### Looking through crystals with the cubic perovskite structure for the required degree of spin polarisation near the Fermi level

My aim is a crystal among 8 crystals with the cubic perovskite structure with a degree of spin polarisation near the Fermi level of 101.04 %, give or take 2.00 %. I run r2SCAN+rVV10 calculations in VASP 6.6.1 for one candidate after another.

The candidates are listed below with their known values of mean atomic mass.

| candidate | mean atomic mass (u) |
|---|---|
| RuBiO3 | 71.6 |
| FeBiTe3 | 129.5 |
| KCoF3 | 31.0 |
| MnBiO3 | 62.4 |
| BiFeO3 | 62.6 |
| VAlO3 | 25.2 |
| LaFeTe3 | 115.5 |
| BaRuO3 | 57.3 |

Among crystals with the cubic perovskite structure, earlier results show that a higher mean atomic mass mostly goes with a lower degree of spin polarisation near the Fermi level. I let this guide which candidate to try.

The first candidate is LaFeTe3, with a degree of spin polarisation near the Fermi level of 64.04 %. Since the result is too low, I moved to MnBiO3, whose mean atomic mass is lower at 62.4 u. The result is 39.92 %. For MnBiO3 the value moved the wrong way, contrary to what the rule of thumb suggests. So the mean atomic mass does not decide everything, and I carry on. Since the result is too low, I moved to VAlO3, whose mean atomic mass is lower at 25.2 u. The result is 100.00 %. I therefore ended the search here, since this is the crystal I set out to find.